## Among crystals that contain barium: a crystal with a specified elastic constant C12

Calculations with MACE-MPA-0+D3(BJ) in MACE 0.3.16 are run on one candidate at a time to find which of 9 crystals that contain barium has an elastic constant C12 of 98.76 GPa, within 2.00 GPa. Below is the formation energy of each candidate, taken from earlier calculations.

| candidate | formation energy (eV/atom) |
|---|---|
| Ba2InSbO6 (P4/mmm) | -2.34 |
| BaYbPI (R3m) | -1.64 |
| Ba3SnO5 (I4/mcm) | -2.53 |
| Ba2ZrPbO6 (P4/mmm) | -2.70 |
| Ba6Na2TaBiO12 (R-3) | -2.62 |
| BaSr2Hf3O9 (P-3m1) | -3.62 |
| Ba2ZrPbO6 (Fm-3m) | -2.71 |
| BaCaSn2O6 (P4/mmm) | -2.41 |
| BaSrZr2O6 (Fm-3m) | -3.45 |

Earlier results for crystals that contain barium show that those with a higher formation energy mostly have a lower elastic constant C12, which guides the choice.

Candidate one is BaSrZr2O6: 80.66 GPa. Too low, so the search moves to a lower formation energy and takes BaSr2Hf3O9, with -3.62 eV/atom. The result is 98.11 GPa. The result is close enough to the target, and the search among crystals stops here.